### Searching over the biaxial strain in the (0001) plane for a chosen volume per atom of SiC (wurtzite)

Here the goal is a volume per atom of 10.52 Å³ for SiC (wurtzite), within 0.04 Å³, and the setting to vary is biaxial strain in the (0001) plane. All runs use Tersoff in LAMMPS 22 Jul 2025. Settings other than -2, -1, 0, +1 and +2 % could not be run, so only those values are covered.

I began at -1 % and got 10.17 Å³. Given that stretching a crystal usually gives it more volume and that the result is too low, +1 % is next. That run returned 10.54 Å³. With that, the target is met within tolerance and no further runs are needed. By interpolation between the runs, the setting for exactly 10.52 Å³ is near +0.89 %.